We want the share of Se replaced by Te at which HgSe (zinc blende) has a volume per atom of 32.11 Å³. A deviation of up to 0.30 Å³ is acceptable. The calculations use PBE in Quantum ESPRESSO. Only the settings 0, 25, 50, 75 and 100 % are open to us.

At 75 %, the first run yields 35.41 Å³. The value lies above the target. One point does not fix the direction. So we try 100 % next, which gives 37.01 Å³. A linear estimate from the last two runs points to about 23 %. The closest setting we can use is 25 %. The result there is 32.27 Å³. This falls within the tolerance. No further runs are needed.